## Search among crystals of space group C2/m for a wanted formation energy

We searched 11 crystals of space group C2/m for one with a formation energy of -1.34 eV/atom, within 0.10 eV/atom, calculating the formation energy of each candidate in turn with r2SCAN in VASP 6.6.1. For each candidate, the mean nearest-neighbour distance was available from previous calculations. These values are listed here.

| candidate | mean nearest-neighbour distance (Å) |
|---|---|
| HfTi5W2C8 | 2.17 |
| HfO2 | 1.98 |
| CaBAs | 2.26 |
| LaAlAg2O4 | 2.02 |
| BaZrAl8 | 2.71 |
| V2Zn2O7 | 1.77 |
| Al3InO6 | 1.83 |
| TaNb2C3 | 2.23 |
| HfNb4N5 | 2.18 |
| Al3Ni2Cu3 | 2.41 |
| TiNbAl6 | 2.70 |

For crystals of space group C2/m, earlier results had shown that the mean nearest-neighbour distance and the formation energy mostly rose together, with a larger mean nearest-neighbour distance giving a higher formation energy. We relied on this when choosing.

The search began with HfO2. Its formation energy was calculated as -3.85 eV/atom.

With the result too low, we chose TiNbAl6, whose mean nearest-neighbour distance of 2.70 Å was larger. Its calculation gave -0.46 eV/atom.

A linear estimate from the last two results placed the target near a mean nearest-neighbour distance of 2.51 Å. The closest remaining candidate was Al3Ni2Cu3 (2.41 Å), which gave -0.30 eV/atom.

Al3Ni2Cu3 did not follow the rule of thumb, and its result ended further from the target. The mean nearest-neighbour distance therefore did not fully decide the outcome, and we carried on. Because the last result was too high, HfNb4N5, with a smaller mean nearest-neighbour distance of 2.18 Å, was calculated next and gave -1.36 eV/atom.

With -1.36 eV/atom, HfNb4N5 met the target, and the search ended after four runs.